The task is to find, among 10 crystals that contain germanium, a crystal with an effective hole mass of 1.714 mₑ, within 0.050 mₑ. We calculate the effective hole mass for one candidate after another, with mBJ in VASP. We take the crystal structures as relaxed earlier with PBEsol. From earlier calculations, the band gap of each candidate is already known. The values are listed below.

```
candidate	structure	band gap (eV)
Si5Ge5SnC	Cm	0.68
LiGeNO	Pca2_1	4.99
SiGe2SnO8	Pm	3.46
NbInSiGeO8	I-4m2	3.80
TaAlGe2O6	Fm-3m	2.89
Si2GeSnO8	P-1	4.18
Si2Ge3PbN8	C2	2.32
SiGeAs2O	P2_1	1.22
SiGe2SnO8	C2	5.13
ZnSi2GeO6	R3	5.30
```

For crystals that contain germanium, earlier results suggest a simple trend: the band gap and the effective hole mass tend to rise together, so a larger band gap mostly means a larger effective hole mass. We let this trend guide the search. We start the search with NbInSiGeO8 and obtain 1.786 mₑ. We are above the target, and a crystal with a smaller band gap comes next: SiGe2SnO8 (Pm), at 3.46 eV. Its result is 1.711 mₑ. Since this falls within the tolerance, this crystal is the answer, found after two runs.